At which strain along [0001] under uniaxial stress does the density of Cd2SiGeO6 (R3) reach 6.35 g/cm³, within 0.01 g/cm³? Calculations with PBEsol in GPAW 26.7.0 can answer this. Runs were possible at a fixed set of settings only. These were 0, +0.8, +1.6 and +2.4 %.

At 0 %, the calculation gives 6.44 g/cm³.

The search tries +0.8 % next and gets 6.41 g/cm³. The reason for this choice is simple. The value was too high, and stretching a crystal usually lowers its density.

Fitting a straight line to the last two runs gives about +2.40 %. So the next run is at +2.4 %. It gives 6.35 g/cm³.

The value is within the tolerance. No further runs are needed.